The shear modulus of 8 crystals of space group P4/mmm that contain nitrogen is calculated one by one with PET-OMat-S in UPET until one comes to 61.39 GPa within 3.00 GPa.

For each candidate, the volume per atom is known from earlier calculations:

| candidate | volume per atom (Å³) |
|---|---|
| Ca2Mn2N | 19.29 |
| HfInN2 | 12.62 |
| SrRuNO2 | 12.43 |
| NbMoN2 | 10.61 |
| Ca6SbPN2 | 22.11 |
| ScGaN2 | 10.83 |
| TaMn6PtN2 | 11.41 |
| ScAl2InN4 | 10.61 |

Among crystals of space group P4/mmm that contain nitrogen, a larger volume per atom has mostly gone with a lower shear modulus in earlier results. The choice of the next candidate relies on this, within crystals of space group P4/mmm that contain nitrogen only.

1. Starting with NbMoN2, the calculated shear modulus is 79.79 GPa.
2. The result exceeds the target. Next is HfInN2, whose volume per atom is larger at 12.62 Å³, and it gives 61.27 GPa.

With this result the crystal meets the target of 61.39 GPa, after two runs in all.